The exercise asked which of 12 crystals that contain calcium had a mean nearest-neighbour distance of 2.024 Å, within 0.040 Å. The mean nearest-neighbour distance was calculated with PBE in CP2K 2026.2, one candidate at a time. The known mean atomic mass of each candidate is given below.

```
candidate	structure	mean atomic mass (u)
CaZrRuPbO6	F-43m	53.6
Ca2SbBr	P-6m2	70.5
SrCaRu2O6	Amm2	42.6
CaC2	I4/mmm	21.4
CaSi2	P6/mmm	32.1
RbCaInP2	P-4m2	60.5
Ca2ScNbO6	Pmm2	31.4
BaCaHf2O6	Pmm2	63.0
CaTiSeO2	P3m1	39.8
Ca2MgCdF8	Pmm2	30.7
BaCaSn2O6	Fm-3m	51.1
Ca3PbO4	C2/m	48.9
```

Earlier data on crystals that contain calcium showed a higher mean atomic mass mostly paired with a larger mean nearest-neighbour distance. The next candidate was chosen with this in mind.

We began with Ca2SbBr and obtained 3.075 Å. Since the last result was too high, a candidate with a lower mean atomic mass was taken. For Ca2ScNbO6 (31.4 u), 2.025 Å was obtained. This crystal met the target within the tolerance, and the search ended after two runs.